**BeF2 (P3_121): finding the right thickness of a film with (0001) faces for a target band gap**

Here's the question. At what thickness of a film with (0001) faces does the band gap of BeF2 (P3_121) reach 8.03 eV, within 0.01 eV? We answer it with r2SCAN calculations in GPAW. We can't pick any setting we like. We can run at 7, 8.7, 10.4 and 12.2 Å, and only there.

Start with 10.4 Å. It comes out at 7.99 eV. We're below the target. Which way to move? One run can't say. So we try 7 Å, and get 8.07 eV. The target is caught between 7 Å and 10.4 Å. We go to 8.7 Å, between the two, and get 8.03 eV. That is close enough to 8.03 eV. The search is done after three runs.